The question is which biaxial strain in the (010) plane gives SnPbF4 (C222_1) a band gap of 3.408 eV, to within 0.007 eV, and it is answered by SCAN calculations in VASP. Before these calculations, the structures were relaxed with r2SCAN, which is not the method used for the values themselves. Here the available settings are -2, -1, 0, +1 and +2 %, and results exist for no others.

A first calculation at 0 % yields 3.467 eV. That lies above the target. To learn which way to move, we add a run at +1 %, which gives 3.504 eV. On a straight line through the last two points, the target lies at about -1.6 %. The closest setting we can use is -2 %, and there the result is 3.408 eV. The result agrees with 3.408 eV to within the tolerance, and no further runs are needed.

The following table gathers the runs from the steps above, kept in the sequence in which they were made.

| strain (%) | band gap (eV) |
|---|---|
| 0 | 3.467 |
| 1 | 3.504 |
| -2 | 3.408 |